The question is which of 11 hydrogen vacancies in crystals that contain hydrogen has a defect formation energy of 1.21 eV. A tolerance of 0.10 eV is allowed. Each candidate is calculated one at a time with PBEsol in VASP 6.6.1. Earlier calculations give the outward shift of the neighbours of each candidate. The table lists these values.

```
candidate  crystal structure                                                              defect  mean outward shift of neighbours (Å)
Ba2H3NO6               P-62m                                         H vacancy, cell of 23 atoms                                  0.16
MgNiH2                P4/mmm  H vacancy, +1% biaxial strain in the (001) plane, cell of 31 atoms                                 −0.01
CdGeH2O4                  Pm                           H vacancy (site 2 of 2), cell of 31 atoms                                  0.11
KMgH3       cubic perovskite                                         H vacancy, cell of 39 atoms                                  0.01
RbMgH3      cubic perovskite                                         H vacancy, cell of 39 atoms                                  0.06
NaHS                  P2_1/m                                         H vacancy, cell of 35 atoms                                  0.01
AlFe3H                 Pm-3m                                         H vacancy, cell of 39 atoms                                 −0.04
LiH2N                    I-4                           H vacancy (site 1 of 2), cell of 31 atoms                                  0.01
K2PdH4                I4/mmm                           H vacancy (2-fold site), cell of 34 atoms                                  0.11
ZrTiH2                  Pmmm                                         H vacancy, cell of 31 atoms                                 −0.07
Ca2HN                  P-3m1                                         H vacancy, cell of 35 atoms                                  0.03
```

Among hydrogen vacancies in crystals that contain hydrogen, a larger outward shift of the neighbours mostly goes with a higher defect formation energy. Earlier results show this. We use it to pick the next candidate.

The first calculation is for the H vacancy in LiH2N. It yields 2.60 eV.

This is too high. So a crystal with a smaller outward shift of the neighbours comes next. That is the H vacancy in ZrTiH2, with an outward shift of the neighbours of −0.07 Å. It gives 1.23 eV.

This crystal meets the target of 1.21 eV. The search stops here.